We look for the shear strain between [001] and [110] at which Ta2Cd2O7 (Fd-3m) has a band gap of 1.853 eV, within 0.007 eV, using PBEsol in CP2K. Only the settings 0, +2.25, +4.5 and +6.75 % are available for runs.

The first run, at 0 %, gives 1.988 eV. Since the first run already used a setting at the edge of the range and gave too high a value, only one direction is left. The run with +4.5 % gives 1.909 eV. A straight line through the last two runs reaches the target at about +7.7 %. The nearest available setting is +6.75 %, which gives 1.852 eV. That is close enough to the target of 1.853 eV, and the search stops.

All of the runs mentioned so far are collected below in the order they were made.

| strain (%) | band gap (eV) |
|---|---|
| 0 | 1.988 |
| 4.5 | 1.909 |
| 6.75 | 1.852 |